We look for the biaxial strain in the (001) plane at which the minimum direct gap of AlGa3P4 (Amm2) reaches 2.21 eV, within 0.01 eV, and answer this with G0W0@PBE calculations in VASP 6.6.1. Before these calculations, PBEsol relaxes all crystal structures. At present the workflow accepts just the settings -1.5, -0.75, 0, +0.75 and +1.5 %.

The first result is 2.16 eV, at 0 %. This is too low, and one run does not show which way to go, so we make a second run at -0.75 %. It gives 2.18 eV.

A straight line through the last two runs reaches the target at about -1.87 %. The nearest available setting is -1.5 %, and it gives 2.21 eV. That meets the tolerance, and the search for 2.21 eV ends here.